Using r2SCAN in VASP, we compute the band gap of 12 films that contain aluminium one by one until a candidate reaches 2.991 eV within 0.100 eV. Earlier calculations give the following values of mean nearest-neighbour distance for the candidates.

| candidate | crystal structure | film | mean nearest-neighbour distance (Å) |
|---|---|---|---|
| TaAlO4(001) | P2/c | 9.8 Å | 1.861 |
| YSc2AlInN5(010) | Imm2 | 9.2 Å | 2.183 |
| Al2GaIn2P5(11-20) | R3m | 6.0 Å | 2.372 |
| Al3Ir(11-20) | R-3m | 8.6 Å | 2.567 |
| ScAlN2(010) | Cm | 15.2 Å | 1.913 |
| Al3Sb2As(010) | Imm2 | 19.1 Å | 2.534 |
| AlInAs2(11-20) | P3m1 | 8.3 Å | 2.482 |
| Al2Si2O7(001) | C2/c | 8.8 Å | 1.633 |
| AlGa4As5(11-20) | R3m | 8.1 Å | 2.433 |
| Al2AsP(110) | Pmn2_1 | 13.6 Å | 2.359 |
| Al4SbAs3(010) | Cm | 6.2 Å | 2.466 |
| Al2InN3(110) | Cmc2_1 | 9.8 Å | 1.893 |

The choice of candidates follows a trend seen in earlier results for films that contain aluminium. In these, a larger mean nearest-neighbour distance usually comes with a smaller band gap.

Our first calculation, for AlGa4As5(11-20), gives 1.329 eV.

The result lies below the target, which points to YSc2AlInN5(010) with its smaller mean nearest-neighbour distance of 2.183 Å. It yields 1.345 eV.

A smaller mean nearest-neighbour distance should raise the result, so we calculate TaAlO4(001), with 1.861 Å, and find 3.460 eV.

A linear estimate from the last two results places the target near a mean nearest-neighbour distance of 1.932 Å. The nearest remaining candidate, ScAlN2(010) with 1.913 Å, yields 2.938 eV.

This crystal fulfils the criterion, which concludes the search.